# Searching crystals that contain silicon for a target mean nearest-neighbour distance

Among 14 crystals that contain silicon, the aim is to find a crystal with a mean nearest-neighbour distance of 1.67 Å, within 0.03 Å. The calculations use GFN1-xTB in tblite 0.8.0 and treat one candidate at a time. The candidates are listed below together with their known mean atomic masses.

| candidate | mean atomic mass (u) |
|---|---|
| Si4GeSn3 (Pmm2) | 67.6 |
| Si5Sn7 (P3m1) | 80.9 |
| Si2C3 (R3m) | 18.4 |
| Si5GeSn2 (Cmm2) | 56.3 |
| Si4Ge4Sn3Pb (Cm) | 80.5 |
| TiSi4C5 (I-4m2) | 22.0 |
| Si5Ge5Sn2 (Cm) | 61.7 |
| Si7Ge3 (Cm) | 41.4 |
| Si2GeN4 (Imma) | 26.4 |
| Si6GeSn (R3m) | 45.0 |
| SiGe3Sn2 (Cm) | 80.6 |
| SiGe11 (P3m1) | 68.9 |
| TaSi5Ge3C3 (P3m1) | 47.9 |
| Si2CN4 (P2_1/m) | 17.7 |

In earlier results for crystals that contain silicon, a larger mean nearest-neighbour distance is mostly found together with a higher mean atomic mass. This helps in picking the next candidate.

The first result is that of Si5Sn7: 2.60 Å. The result is too high. Turning to a lower mean atomic mass, the next candidate is Si2CN4 (17.7 u), which gives 1.59 Å. The last two results, joined by a straight line, point to a mean atomic mass of about 22.7 u. Running TiSi4C5 (22.0 u), the nearest remaining, gives 1.92 Å. According to a straight line through the last two results, a mean atomic mass of about 18.7 u should meet the target. The closest of the remaining crystals is Si2C3, with 18.4 u, which gives 1.76 Å. Taken together, the results so far and the rule that guided the search place the mean atomic mass of the wanted crystal between 17.7 u and 18.4 u. None of the candidates still untried falls within that interval, so the search ends here after four runs. The closest result was that of Si2CN4, at 1.59 Å.